### Looking through crystals of space group P-42m for the right effective electron mass

We have 10 crystals of space group P-42m and want one whose effective electron mass is 0.20 mₑ, give or take 0.03 mₑ. The effective electron mass is calculated with GPAW at the PBEsol level, one crystal at a time.

From earlier calculations we already know the minimum direct gap of each candidate:

| candidate | minimum direct gap (eV) |
|---|---|
| ZrHf3Se8 | 0.341 |
| Cu8SO3 | 0.680 |
| Mg3Cd3P4 | 0.409 |
| ZrHf3O8 | 4.466 |
| Al2GaBAs4 | 0.936 |
| Al2GaInSb4 | 0.484 |
| Zr3HfO8 | 4.231 |
| Li2HgI4 | 1.597 |
| Cd4TeSe2S | 0.446 |
| Ag2HgI4 | 1.022 |

In earlier results for crystals of space group P-42m, the minimum direct gap and the effective electron mass mostly rise together, with a larger minimum direct gap going with a larger effective electron mass. This tells us which candidate to pick. The search starts with Zr3HfO8, for which we obtain 0.78 mₑ. Since the value is too high, we look for a smaller minimum direct gap. Ag2HgI4 has 1.022 eV, and its result is 0.20 mₑ. That falls within the tolerance, so the search among the crystals is complete.